This section looks for an elastic constant C13 of 40.80 GPa among 10 crystals that contain nitrogen, with a tolerance of 5.00 GPa. Calculations use PET-OMAD-S in UPET 0.3.1 and are done one by one.

Earlier calculations give the formation energy for each candidate. These values are listed below.

| candidate | formation energy (eV/atom) |
|---|---|
| AlGa7As6N2 (R3) | -0.196 |
| Ga8SbP5N2 (R3m) | -0.201 |
| Zr2Hf2TiN5 (I4mm) | -1.933 |
| Al2GaP2N (I-4m2) | -0.605 |
| Hf2Ti2VN5 (R-3m) | -1.762 |
| Al5InP3N3 (P3m1) | -0.527 |
| Ba2NCl (R-3m) | -1.394 |
| Zr3MoN4 (P-6m2) | -1.519 |
| MgAl2GeN4 (I-4) | -1.054 |
| YGaN2 (P-4m2) | -0.925 |

Earlier results for crystals that contain nitrogen show that those with a higher formation energy mostly have a lower elastic constant C13. This guides the choice. The first candidate is MgAl2GeN4. Its elastic constant C13 comes out at 136.10 GPa. To bring the value down, a crystal with a higher formation energy is chosen. This is AlGa7As6N2 (-0.196 eV/atom), which gives 39.74 GPa. This meets the target of 40.80 GPa. The search ends here.